The aim is to identify one of 13 crystals that contain selenium with a band gap of 1.857 eV, accurate to 0.100 eV, and AM05 calculations in ABINIT 10.8.3 are carried out candidate by candidate. The structures had been optimised beforehand with PBEsol, a different method from that of the present calculations.

Listed below is the known mean atomic mass of each candidate crystal.

| candidate | mean atomic mass (u) |
|---|---|
| Cs4SeS4 (P-43m) | 82.09 |
| KTiSe2 (R3m) | 61.23 |
| MgZn2CdSe2S2 (Cm) | 61.19 |
| MgSe (wurtzite) | 51.64 |
| CdSe (wurtzite) | 95.69 |
| HgSe (wurtzite) | 139.78 |
| BeSe (zinc blende) | 43.99 |
| Sc2ZrAs2SeS (Pmmm) | 63.14 |
| Mg2SeS (P4/mmm) | 39.91 |
| MgSe (rock salt) | 51.64 |
| MgZn2CdSe3S (Cm) | 67.06 |
| CaSe (rock salt) | 59.52 |
| HgPbSeS (P3m1) | 129.71 |

Earlier results for crystals that contain selenium show that those with a higher mean atomic mass mostly have a smaller band gap, and this trend guided the choice of candidates.

The first candidate is HgPbSeS, whose band gap comes out as 0.334 eV. As the result falls short of the target, the search turns to a crystal with a lower mean atomic mass, namely Cs4SeS4 (82.09 u), and obtains 1.486 eV. A straight line through the last two results puts the target at a mean atomic mass of about 66.75 u. Of the remaining candidates, MgZn2CdSe3S comes nearest with 67.06 u, and it gives 1.406 eV. Against expectation, MgZn2CdSe3S takes the search further from the target, showing that the mean atomic mass does not account for everything. Because the last value is too low, MgSe (wurtzite) is chosen next for its lower mean atomic mass of 51.64 u, yielding 2.665 eV. On a linear estimate from the two latest results, the target corresponds to a mean atomic mass of roughly 61.54 u, so KTiSe2 (61.23 u), the closest of those left, is calculated next and yields 0.000 eV. Too low a result leads next to CaSe, whose mean atomic mass of 59.52 u is lower, and the calculation gives 1.907 eV. This crystal is therefore the one that was sought, and the search ended there.